The aim is to find, among 12 crystals that contain calcium, one with a mean nearest-neighbour distance of 3.8988 Å (tolerance 0.0300 Å). Each candidate is calculated in turn with MACE-MPA-0 in MACE 0.3.16. Mean atomic mass is available for all candidates beforehand:

| candidate | structure | mean atomic mass (u) |
|---|---|---|
| Ca2SeS | P-6m2 | 48 |
| Ca2ZrHfO6 | Fm-3m | 45 |
| Ca2TaSnO6 | P4/mmm | 48 |
| BaCaZr2O6 | Amm2 | 46 |
| Ca2SnPbO6 | C2/m | 50 |
| BaCaTa2O6 | Fm-3m | 64 |
| CaHfTiPbO6 | P-42_1m | 57 |
| Sr7CaHf8O24 | Pm-3m | 62 |
| SrCaPI | Pmm2 | 71 |
| BaCaMg2O4 | P4/mmm | 36 |
| CaEu | WC type | 96 |
| SrCaPb2O6 | I-42m | 64 |

For crystals that contain calcium, previous results show a trend: higher mean atomic mass, mostly larger mean nearest-neighbour distance. The choice of candidates follows it. The first run, for BaCaZr2O6, gives 2.1759 Å. That is below target. Next is CaEu, with a higher mean atomic mass of 96 u. Result: 3.9104 Å. This crystal meets the target within the tolerance. Total: two runs.